**Lattice parameter a of AlIn5Sb6 (Cm) as a function of share of In replaced by Cd**

For AlIn5Sb6 (Cm), we look for the share of In replaced by Cd at which the lattice parameter a equals 20.195 Å within a tolerance of 0.003 Å. The answer is found by running PBE calculations in VASP 6.6.1 at several settings. The settings available for runs are 0, 6.67, 10 and 20 %, and each run uses exactly one of them.

Starting at 10 %, the value obtained is 20.287 Å. The result is too high, but one run cannot show which way the setting should change, so the next calculation is done at 0 %. It gives 20.193 Å. With this the search was complete, since the result is within the tolerance. By interpolation between the calculated points, the value would be exactly 20.195 Å at about 0.21 %.